### Screening crystals that contain silicon for a specified minimum direct gap

Which of 14 crystals that contain silicon has a minimum direct gap of 0.818 eV, within 0.200 eV? We calculate the minimum direct gap with RPBE in ABINIT, one candidate at a time. Before these calculations, we relax the crystal structures with PBEsol.

The following table lists the mean atomic mass of each candidate, which is known beforehand.

\begin{tabular}{lr}
\hline
candidate & mean atomic mass (u) \\
\hline
SiC (R3m) & 20 \\
Mg2SiO4 (spinel) & 20 \\
Si3SnO8 (C2) & 28 \\
SnSiO4 (P2) & 35 \\
Mg2SiS4 (spinel) & 29 \\
SiO2 (rutile) & 20 \\
Si3GeO8 (Pmmm) & 24 \\
Si7Ge (Pmm2) & 34 \\
YScSi2O7 (C2) & 27 \\
MgZnSi2N4 (Pc) & 25 \\
GeSiO3 (cubic perovskite) & 30 \\
Si5Sn (Imm2) & 43 \\
ZrSi3O8 (C2) & 25 \\
SiC (zinc blende) & 20 \\
\hline
\end{tabular}

The choice of the next candidate follows a trend seen in earlier results for crystals that contain silicon: a higher mean atomic mass mostly comes with a smaller minimum direct gap.

1. The first candidate is SiC (R3m), and its minimum direct gap comes out as 2.984 eV.
2. We are above the target and move to Mg2SiS4, whose mean atomic mass of 29 u is higher. This gives 1.320 eV.
3. Too high a value calls for a higher mean atomic mass. With 30 u, GeSiO3 fits, and its calculation yields 2.601 eV.
4. The rule of thumb fails for GeSiO3, whose result lies further from the target. The mean atomic mass therefore does not determine everything, and we carry on. Since the result exceeds the target, the next candidate has a higher mean atomic mass. We take SnSiO4 (35 u) and find 2.943 eV.
5. Contrary to the rule of thumb, SnSiO4 takes us further from the target. The mean atomic mass alone does not decide the outcome, and the search goes on. Since the result exceeds the target, the next candidate has a higher mean atomic mass. We take Si5Sn (43 u) and find 0.640 eV.

Here the result agrees with the target of 0.818 eV, which identifies this crystal as the one sought.